The task is to identify which of 10 crystals of space group R3m has a minimum direct gap of 1.12 eV, within 0.05 eV. The minimum direct gap is calculated with r2SCAN+D3(BJ) in VASP 6.6.1, one candidate at a time. All structures were first relaxed using r2SCAN, and the present calculations were performed on these relaxed structures.

For all candidates, the mean atomic mass is available in advance, as shown below.

| candidate | mean atomic mass (u) |
|---|---|
| InGaZnO4 | 44.8 |
| Cd2TeS | 96.1 |
| ZnHgSeS | 94.3 |
| Ga3In2As4P | 76.9 |
| ZnBeTeS | 58.5 |
| NaAsIN | 59.7 |
| AlSiP | 28.7 |
| Al7Sb2P5 | 41.9 |
| GaSiP | 42.9 |
| Al5Sb3As2 | 65.0 |

Since earlier results for crystals of space group R3m show a smaller minimum direct gap mostly where the mean atomic mass is higher, the candidates are chosen with this in view.

For InGaZnO4, the first candidate, the minimum direct gap comes out as 1.72 eV. Since the result is too high, the search moves to a higher mean atomic mass. The candidate Al5Sb3As2, whose mean atomic mass is 65.0 u, gives 0.82 eV. According to a linear estimate based on the last two results, the target corresponds to a mean atomic mass of about 58.3 u. ZnBeTeS, at 58.5 u, is the closest candidate remaining and gives 1.43 eV. The last two results, joined by a straight line, point to a mean atomic mass of about 61.8 u. Calculation for the nearest remaining candidate, NaAsIN with 59.7 u, returns 1.15 eV. This result matches the target within the tolerance, so the crystal is the one being looked for. The search required four runs.